This section seeks the share of Cl replaced by Br at which KCl (CsCl type) attains a band gap of 5.26 eV, to within 0.07 eV, using revPBE as implemented in FLEUR MaX-R8.1. Before these calculations were carried out, the crystal structures had been relaxed with a different method, PBEsol. Calculations are available only at 0, 25, 50, 75 and 100 %, so the answer can be given only in terms of these settings.

The first run, at 50 %, gives 4.79 eV. This is too low, and a single run does not show in which direction the setting should move, so a second run is made at 0 %, giving 5.47 eV. Drawing a straight line through the two most recent runs places the target at roughly 15 %, so the next run is made at the nearest available setting, 25 %, and gives 5.13 eV. The search ends without a setting that meets the tolerance. The target of 5.26 eV lies between the results at the neighbouring settings 0 % and 25 %, yet neither comes close enough, the nearer being 25 % with 5.13 eV. A straight line between the two results would reach the target at about 15 %.